The target is a volume per atom of 22.67 Å³, with a tolerance of 0.80 Å³, among 14 crystals of four elements. Each candidate is calculated in turn with PBEsol in VASP.

Known values of mean atomic mass for all candidates are listed here.

```json
[
  {"candidate": "K4TaAlCl12", "structure": "R-3m", "mean atomic mass (u)": 43.9},
  {"candidate": "ZrSiGe2O6", "structure": "Pmm2", "mean atomic mass (u)": 36.1},
  {"candidate": "SnPbCl2O", "structure": "Pmmn", "mean atomic mass (u)": 82.6},
  {"candidate": "AlB4As2P3", "structure": "R3m", "mean atomic mass (u)": 31.3},
  {"candidate": "HfTiV2Si4", "structure": "Pm", "mean atomic mass (u)": 55.1},
  {"candidate": "Li2Cd2SbN", "structure": "R3m", "mean atomic mass (u)": 62.4},
  {"candidate": "Ba6NaLiN2", "structure": "P-6m2", "mean atomic mass (u)": 88.2},
  {"candidate": "ZrTiPb2Se6", "structure": "Cm", "mean atomic mass (u)": 102.7},
  {"candidate": "ZrTi2VN4", "structure": "P2/m", "mean atomic mass (u)": 36.7},
  {"candidate": "LaGdRu6Sn4", "structure": "P6/mmm", "mean atomic mass (u)": 114.8},
  {"candidate": "Hf2WGeO8", "structure": "Pmm2", "mean atomic mass (u)": 61.8},
  {"candidate": "La10Sn6ICl", "structure": "P-31m", "mean atomic mass (u)": 125.8},
  {"candidate": "Zr2GaAgO6", "structure": "P4/mmm", "mean atomic mass (u)": 45.6},
  {"candidate": "LiGeNO", "structure": "Pca2_1", "mean atomic mass (u)": 27.4}
]
```

Guided by earlier results for crystals of four elements, the search assumes that a higher mean atomic mass mostly means a larger volume per atom. The first candidate is Zr2GaAgO6, and its volume per atom comes out as 13.29 Å³. That is too low, so a crystal with a higher mean atomic mass comes next: SnPbCl2O, with 82.6 u. It gives 22.40 Å³. This crystal is the one that was looked for, found after two runs.